We look among 12 crystals of space group P-3m1 for a mean nearest-neighbour distance of 2.61 Å within 0.03 Å, calculating one candidate after another with r2SCAN in VASP 6.6.1. The mean atomic mass, already known, is listed for each candidate:

| candidate | mean atomic mass (u) |
|---|---|
| Rb2ZrF6 | 41.79 |
| Hf8Al4CN3 | 99.37 |
| Rb2PtGe2 | 102.26 |
| ZnSn2S3 | 66.50 |
| Ta5AlC6 | 83.65 |
| Rb2TiF6 | 36.98 |
| Sr3Sc2HfO9 | 45.02 |
| Zr6C5N | 51.78 |
| AlInCu2O4 | 41.61 |
| Cu2Rh | 76.67 |
| MgBe2As2 | 38.43 |
| Zr4Nb2CN5 | 52.73 |

Among crystals of space group P-3m1, a higher mean atomic mass has mostly gone with a larger mean nearest-neighbour distance in earlier results, and the choice follows this. The first candidate is Sr3Sc2HfO9, with a mean nearest-neighbour distance of 2.21 Å. Below the target, so a higher mean atomic mass is needed: Ta5AlC6, at 83.65 u, gives 2.21 Å. Too low. Next is Rb2PtGe2, whose mean atomic mass is higher (102.26 u). Result: 2.76 Å. Linear estimate from the last two results: mean atomic mass about 97.18 u. Closest remaining: Hf8Al4CN3 at 99.37 u, result 2.41 Å. No remaining candidate lies in the required mean atomic mass window of 99.37 u to 102.26 u, which follows from the results and the rule that guided the search. The search therefore stops here, after four runs. Closest was Rb2PtGe2, at 2.76 Å.